Screening crystals that contain germanium by density

Among 12 crystals that contain germanium, the search looks for a density of 7.8 g/cm³, within 0.1 g/cm³. Each candidate receives its own calculation with PBE in VASP 6.6.1.

For every candidate, the mean atomic mass is already known and appears in the table.

| candidate | structure | mean atomic mass (u) |
|---|---|---|
| Ge3Sn2 | P6_3/mmc | 91.1 |
| GeSnO2 | P4mm | 55.8 |
| Tb2GeO | R-3m | 101.6 |
| Ga2Ge2O3 | I2_13 | 47.5 |
| Zn2GeN3 | Cmmm | 40.9 |
| PdGe | P4/nmm | 89.5 |
| Ge2Sb | antifluorite | 89.0 |
| Ge2Sb2Se | Cmmm | 93.6 |
| Ge2N | R-3m | 53.1 |
| Ge2SnN2 | P-3m1 | 58.4 |
| Co4Ge | Pm-3m | 61.7 |
| Ge2Sb | I4_1/amd | 89.0 |

In earlier results for crystals that contain germanium, the density is mostly higher when the mean atomic mass is higher. The candidates are chosen with this in mind.

Starting with Ge3Sn2, the search obtains 6.1 g/cm³. The value is too low, so Tb2GeO, with a higher mean atomic mass of 101.6 u, comes next and gives 8.8 g/cm³. A straight line through the last two results puts the target at a mean atomic mass of about 97.7 u. Among the remaining candidates, Ge2Sb2Se comes nearest (93.6 u) and gives 6.5 g/cm³. The search ends without a match. The results so far and the rule that guides the search place the wanted crystal at a mean atomic mass between 93.6 u and 101.6 u, but no untried candidate falls in that range. The closest result belongs to Tb2GeO, at 8.8 g/cm³.